### Selecting among sheets that contain selenium by electron affinity

Using PBE+D3(BJ) in VASP, we calculate the electron affinity of 10 sheets that contain selenium one by one until a value of 5.0 eV, within 0.1 eV, is found. Earlier calculations give the band gap for every candidate, as listed in the following table.

\begin{tabular}{lrr}
\hline
candidate & form & band gap (eV) \\
\hline
NbSe2Br2 & 2 layers & 0.953 \\
Hf2SnSe3S3 & single layer & 0.423 \\
Ga2InSe2S & single layer & 1.888 \\
SnSe & single layer & 0.924 \\
PtSn2Se4S2 & single layer & 1.002 \\
TiSnSe4 & 2 layers & 0.000 \\
HfSn3Se8 & 3 layers & 0.282 \\
ZrSn3Se8 & 2 layers & 0.273 \\
Mo3Se2S4 & single layer & 1.691 \\
ZrSe2 & 4 layers & 0.197 \\
\hline
\end{tabular}

The choice of candidates follows a trend from earlier results for sheets that contain selenium: a larger band gap mostly comes with a smaller electron affinity. As the first candidate, HfSn3Se8 has an electron affinity of 5.7 eV. The value is too high. We therefore turn to SnSe, whose band gap is larger at 0.924 eV, and obtain 3.5 eV. A straight line through the two most recent results meets the target at a band gap near 0.486 eV. The nearest remaining candidate, Hf2SnSe3S3 with 0.423 eV, gives 5.4 eV. No untried candidate has a band gap in the interval from 0.423 eV to 0.924 eV, which is where the results and the search rule locate the wanted crystal. The search therefore stops here. The nearest result was that of Hf2SnSe3S3, 5.4 eV.